# Dependence of the minimum direct gap of ScAuO2 (P6_3/mmc) on the biaxial strain in the (0001) plane

Calculations with GLLB-SC, performed in GPAW, are used to find the biaxial strain in the (0001) plane at which ScAuO2 (P6_3/mmc) has a minimum direct gap of 3.84 eV, allowing a deviation of 0.02 eV. Structural relaxation was done separately, with PBEsol, before the properties were calculated. Calculations are available only at the settings -1.5, 0, +1.5 and +3 %.

The first run, at 0 %, gives 3.69 eV. The value is below the target, and one result alone does not indicate the direction to go. A second run at +3 % gives 3.96 eV. A linear estimate from the last two results places the target near +1.7 %. The closest setting that can be used is +1.5 %, and it yields 3.83 eV. This meets the target of 3.84 eV within the tolerance, and the search concludes after three runs.